Calculations with HSE06@PBE in GPAW are used to find the thickness of a film with (110) faces at which BeO (P4_2/mnm) has a minimum direct gap of 7.053 eV, within 0.020 eV. The crystal structures were relaxed beforehand with a different method, PBEsol. Runs are available only at the following settings: 4.9, 8.2, 11.4 and 14.7 Å.

The initial run is made at 14.7 Å and gives 7.167 eV. With the first run at an end of the range and its value too high, only one direction is left to explore. The workflow continues with 11.4 Å: 7.145 eV. The direction was right, the step too small. Continuing to 4.9 Å gives 6.837 eV. The target lies between the results at 4.9 Å and 11.4 Å, so the next run is at 8.2 Å, between them. It gives 7.047 eV. That lies within the tolerance, which ends the search.